**Crystals of space group Imm2 that contain nitrogen and the search for a wanted maximum zone-centre phonon frequency without LO shift**

Using PET-MAD-S 1.6 in UPET 0.3.1, we calculate the maximum zone-centre phonon frequency without LO shift of 15 crystals of space group Imm2 that contain nitrogen one after the other until one reaches 708.70 cm⁻¹ within 10.00 cm⁻¹. The starting point is the mean nearest-neighbour distance of each candidate, which earlier calculations supply as follows.

```
candidate    mean nearest-neighbour distance (Å)
CaGe6N8                                    1.859
AlIn2SbN2                                  2.165
ScAlGaN3                                   2.061
Ti2Al2CN                                   2.037
Al2Ga3As3N2                                2.100
Hf3Ge3N8                                   1.959
Zr2HfTiN4                                  2.226
Zr3Hf3N8                                   2.111
Ti2NbCN2                                   2.132
Zr2NbCN2                                   2.254
Ge3Sn3N8                                   1.994
Hf2NbCN2                                   2.238
ZrTiNbN3                                   2.174
Al2Ga2InN5                                 1.947
CaSi6N8                                    1.760
```

The choice of the next candidate follows a trend seen in earlier results for crystals of space group Imm2 that contain nitrogen: a larger mean nearest-neighbour distance mostly comes with a lower maximum zone-centre phonon frequency without LO shift. We take Hf3Ge3N8 first and obtain a maximum zone-centre phonon frequency without LO shift of 887.75 cm⁻¹. Since the result exceeds the target, the next candidate has a larger mean nearest-neighbour distance. We take Ti2NbCN2 (2.132 Å) and find 622.93 cm⁻¹. The last two results, joined by a straight line, point to a mean nearest-neighbour distance of about 2.076 Å. Of the candidates left, ScAlGaN3 (2.061 Å) comes closest, and its calculation returns 667.72 cm⁻¹. From a linear estimate through the last two points, the target requires a mean nearest-neighbour distance near 1.996 Å. The nearest remaining candidate is Ge3Sn3N8, at 1.994 Å, which gives 844.93 cm⁻¹. A straight line through the last two results puts the target at a mean nearest-neighbour distance of about 2.046 Å. Among the remaining candidates, Ti2Al2CN comes nearest (2.037 Å), and it gives 710.37 cm⁻¹. The result meets the target of 708.70 cm⁻¹, so this crystal is the one sought.